**Picking a crystal with a set mean nearest-neighbour distance from crystals that contain bismuth**

Which of these 14 crystals that contain bismuth has a mean nearest-neighbour distance of 2.12 Å, give or take 0.04 Å? One candidate at a time, PBE calculations in VASP answer that. Below is the mean atomic mass of each candidate, which is known in advance.

| candidate | mean atomic mass (u) |
|---|---|
| In5BiSb4 (I-4m2) | 127.0 |
| Ga5BiSb4 (R3m) | 104.5 |
| Sc2TaBiN4 (P-6m2) | 67.0 |
| InNi3AgBi (P-6m2) | 101.3 |
| Pd3Bi2S2 (C2/m) | 114.5 |
| AlWBi (I4mm) | 139.9 |
| GaFe3Bi (R-3m) | 89.2 |
| GaBiSb2Se6 (P1) | 99.6 |
| NaYBi (I4/mmm) | 107.0 |
| Li2Cu4BiAsO8 (P4mm) | 42.5 |
| Ga2BiN3 (P3m1) | 65.1 |
| NaRu2BiO6 (P4mm) | 53.0 |
| InCu3AuBi (P-6m2) | 118.6 |
| BiSbTe3 (Pmc2_1) | 142.7 |

To pick the next candidate, it helps that earlier results for crystals that contain bismuth show the mean nearest-neighbour distance mostly rising with the mean atomic mass: a higher mean atomic mass tends to mean a larger mean nearest-neighbour distance.

A first run on Sc2TaBiN4 yields 2.26 Å.

That is too high, so a crystal with a lower mean atomic mass comes next: NaRu2BiO6, whose mean atomic mass is 53.0 u. It gives 2.05 Å.

Drawing a straight line through the last two points, the target sits near a mean atomic mass of 57.7 u. The closest remaining candidate is Ga2BiN3 at 65.1 u, which gives 2.07 Å.

Unfortunately the search came up empty. What I have so far, combined with the rule used to pick candidates, says the wanted mean atomic mass lies between 65.1 u and 67.0 u. None of the untried candidates falls in that range. Closest was Ga2BiN3, at 2.07 Å.